# The strain along [010] under uniaxial stress at which WMoC2 (Pmm2) reaches a chosen density

The question was at which strain along [010] under uniaxial stress the density of WMoC2 (Pmm2) comes to 12.45 g/cm³, within 0.01 g/cm³. I answered it by calculations with PBEsol in Quantum ESPRESSO 7.5. Only the settings -1.6, -0.8, 0, +0.8 and +1.6 % can be run, and no values in between.

A first run at 0 % gave a value of 12.34 g/cm³. It is known that stretching a crystal usually lowers its density. As the value was too low, the next run used -1.6 %, and the result was 12.45 g/cm³. With this result the target is met within the tolerance, after two runs.